The aim is to find, among 10 crystals with the rock-salt structure, one with a band gap of 4.823 eV within 0.100 eV. Candidates are calculated one by one using HSE06@PBE in GPAW. All structures were first relaxed with PBE and then used unchanged in the calculations.

For all candidates, the mean atomic mass is available in advance:

| candidate | mean atomic mass (u) |
|---|---|
| MgS | 28 |
| CdS | 72 |
| LiF | 13 |
| CsCl | 84 |
| CaSe | 60 |
| MgO | 20 |
| TlI | 166 |
| SrTe | 108 |
| SrS | 60 |
| MgSe | 52 |

The choice of candidate is guided by earlier results for crystals with the rock-salt structure: in these, the mean atomic mass and band gap mostly move in opposite directions, so a higher mean atomic mass points to a smaller band gap.

For the first candidate, MgS, the result is 3.842 eV.

Since the value is too low, LiF is tried next because of its lower mean atomic mass of 13 u. Its result is 11.043 eV.

A straight line through the last two results puts the target at a mean atomic mass of about 26 u. Of the remaining candidates, MgO comes closest (20 u), and it gives 6.178 eV.

After three runs, the workflow stops without finding a suitable crystal. The rule that guided the search, taken together with the values obtained, places the required mean atomic mass between 20 u and 28 u. No untried candidate lies within that interval. The nearest value came from MgS, with 3.842 eV.